The search covers 12 films that contain germanium. The goal is a work function of 4.76 eV, within 0.02 eV. Each candidate is calculated in turn with PBEsol in VASP 6.6.1.

The mean nearest-neighbour distance of each candidate is known from earlier calculations. The table lists it.

| candidate | crystal structure | film | mean nearest-neighbour distance (Å) |
|---|---|---|---|
| NbGe2(0001) | P6_222 | 4.5 Å | 2.61 |
| TiNiGe2(100) | Pmn2_1 | 3.9 Å | 2.44 |
| Mn3Ge(0001) | P6_3/mmc | 4.1 Å | 2.35 |
| Ni2Pt2SiGe(11-20) | P3m1 | 5.9 Å | 2.34 |
| Co4SiGe(010) | P2_1/m | 7.4 Å | 2.31 |
| Pt4Si2GeSn(010) | – | 12 Å, Sn at the surface | 2.43 |
| NiRuGe2(001) | P2_1/m | 18.9 Å | 2.38 |
| GaIr3Ge2(001) | – | 9 Å, Ga at the surface | 2.46 |
| NiGe(010) | Pnma | 5.1 Å | 2.31 |
| Pt2SiGe(100) | Pmn2_1 | 7.3 Å | 2.40 |
| TaSiGe(0001) | P3_212 | 6.6 Å | 2.62 |
| GaInAu2Ge(0001) | – | 13 Å, Ge at the surface | 2.62 |

Among films that contain germanium, those with a larger mean nearest-neighbour distance mostly have a smaller work function. Earlier results show this. The search uses it.

First comes TiNiGe2(100), with a work function of 4.54 eV. That is too low. The next candidate has a smaller mean nearest-neighbour distance. It is Co4SiGe(010), at 2.31 Å, and it gives 4.90 eV. Joining the last two results with a straight line gives a target mean nearest-neighbour distance of about 2.36 Å. Next is Mn3Ge(0001), the closest left at 2.35 Å. It gives 4.81 eV. A straight line through the last two results puts the target at a mean nearest-neighbour distance of about 2.37 Å. Of the candidates left, NiRuGe2(001) is closest, at 2.38 Å. It gives 4.55 eV. After four runs, the search stops here. The wanted crystal should have a mean nearest-neighbour distance from 2.35 Å to 2.38 Å. This follows from the results so far and the search rule. No remaining candidate lies in that window. The closest result was for Mn3Ge(0001), with 4.81 eV.